Which biaxial strain in the (001) plane gives Al2NiRu (P4/mmm) a maximum zone-centre phonon frequency without LO shift of 374 cm⁻¹, to within 1 cm⁻¹? This is determined by calculations with PET-OMat-S in UPET 0.3.1. Only the settings -3, -2, -1 and 0 % are available for runs.

The search begins at 0 %, which gives 379 cm⁻¹. Too high at the extreme setting, so the next run moves inward. At −1 % the result is 374 cm⁻¹. This matches the target within tolerance. Two runs in total.